## Which of the crystals that contain palladium has the wanted maximum atomic spin moment

This search covers 9 crystals that contain palladium. The target is a maximum atomic spin moment of 3.12 μB, within 0.05 μB, and each candidate gets its own WC run in FLEUR. The relaxed structures come from PBEsol. Here is the density of states near the Fermi level of each candidate, taken from earlier calculations.

| candidate | structure | DOS within 0.2 eV of the Fermi level (states/eV per atom) |
|---|---|---|
| Fe2CoPd5 | P4/mmm | 0.7 |
| FePd | CsCl type | 1.4 |
| FeNiPdPt | P4/mmm | 0.9 |
| Ni2Pd | P6_3/mmc | 2.0 |
| Fe2Ni4PdPt | Pmmm | 0.8 |
| FeCoPd | I4mm | 0.8 |
| FeCoPd | Imm2 | 1.1 |
| Co2Pd | Immm | 1.1 |
| MnPd | P4/mmm | 0.4 |

Earlier results for crystals that contain palladium show that a higher density of states near the Fermi level mostly goes with a smaller maximum atomic spin moment. This guides the choice.

For FeCoPd (I4mm), the first candidate, the maximum atomic spin moment is 2.75 μB. Since the result is too low, the next candidate has a lower density of states near the Fermi level: Fe2CoPd5, at 0.7 states/eV per atom, giving 3.14 μB. This crystal is the one we were looking for.